Determination of the share of Al replaced by Ga that yields a prescribed density in YSc2Al2InN6 (C2)

At which share of Al replaced by Ga does the density of YSc2Al2InN6 (C2) come to 5.452 g/cm³, within 0.040 g/cm³? This is determined below with PBE in VASP. The settings considered here are restricted to 0, 25, 50, 75 and 100 %.

A first calculation at 75 % gives 5.822 g/cm³.

This value is too high, and a single run does not show in which direction to proceed, so a second run is made at 100 %. It gives 6.041 g/cm³.

A straight line through the last two runs reaches the target at about 33 %. The nearest available setting, 25 %, gives 5.425 g/cm³.

This lies within the tolerance, and the search was concluded after three runs.